The runs below search 11 crystals that contain oxygen for one whose density is 8.402 g/cm³, allowing 0.200 g/cm³ either way. Each run covers one candidate and uses rVV10 in VASP. Each candidate's mean atomic mass was available from the start and is listed below.

| candidate | structure | mean atomic mass (u) |
|---|---|---|
| CdSnO2 | Cmc2_1 | 65.78 |
| NiH2O2 | C2/m | 18.54 |
| PbZrO3 | cubic perovskite | 69.28 |
| H4CN2O | Pnma | 7.51 |
| Pb2TeO | P-4m2 | 139.50 |
| FeH2O2 | P-3m1 | 17.97 |
| CdO | P4/nmm | 64.20 |
| In2CdSnO4 | P4mm | 65.59 |
| KGaO2 | R-3m | 35.20 |
| GeSnO2 | P4/nmm | 55.83 |
| Ba2NbBiO6 | Pmm2 | 67.25 |

Earlier results for crystals that contain oxygen show that those with a higher mean atomic mass mostly have a higher density. This guides the choice of candidates.

First, CdSnO2 is calculated. Its density is 6.858 g/cm³. The last result is too low, so a crystal with a higher mean atomic mass is next: PbZrO3, whose mean atomic mass is 69.28 u. It gives 7.782 g/cm³. That is below the target. The next candidate therefore has a higher mean atomic mass: Pb2TeO, at 139.50 u, which gives 8.365 g/cm³. It matches the target of 8.402 g/cm³, so the search ends here.